# Biaxial strain in the (010) plane needed to reach a target strain normal to the plane in Pd5IrSi2Ge (Amm2)

We look for the biaxial strain in the (010) plane at which the strain normal to the plane of Pd5IrSi2Ge (Amm2) equals −3.7 %, allowing a tolerance of 0.4 %. The answer comes from calculations with PET-OMAD-S in UPET. The data set covers the settings -3, -1.5, +1.5 and +3 % and no others.

A first calculation at +1.5 % yields −1.9 %. Because a crystal that is stretched in a plane usually gets thinner across it, a result that is too high tells us which side to search on. The next run uses +3 % and gives −3.6 %. The value is within the tolerance, which completes the search after two runs.